# Search among crystals of two elements for a target minimum direct gap

The aim is to find, among 8 crystals of two elements, one with a minimum direct gap of 3.04 eV, within 0.20 eV. Candidates are calculated one after the other with RPBE in ABINIT.

Earlier calculations give the volume per atom of each candidate:

\begin{tabular}{lrr}
\hline
candidate & structure & volume per atom (Å³) \\
\hline
SiO2 & P6\_222 & 14.103 \\
BaO & rock salt & 22.584 \\
SiO2 & rutile & 8.110 \\
AlP & zinc blende & 21.267 \\
InP & wurtzite & 27.228 \\
CdS & zinc blende & 27.103 \\
Li2Te & antifluorite & 23.981 \\
BaTe & rock salt & 46.303 \\
\hline
\end{tabular}

Previous results on crystals of two elements indicate that the minimum direct gap is mostly smaller when the volume per atom is larger. This trend directs the search.

First, BaTe is calculated. Result: 2.16 eV. Since the value is below the target, the search moves to a smaller volume per atom. InP, at 27.228 Å³, yields 0.46 eV. The result for InP runs against the expected trend. The volume per atom does not fully determine the outcome. Further candidates follow. Since the value is below the target, the search moves to a smaller volume per atom. SiO2 (P6_222), at 14.103 Å³, yields 5.98 eV. The last two results define a straight line that reaches the target at a volume per atom of about 21.093 Å³. The next candidate, AlP (21.267 Å³), gives 3.08 eV. The search ends with this crystal.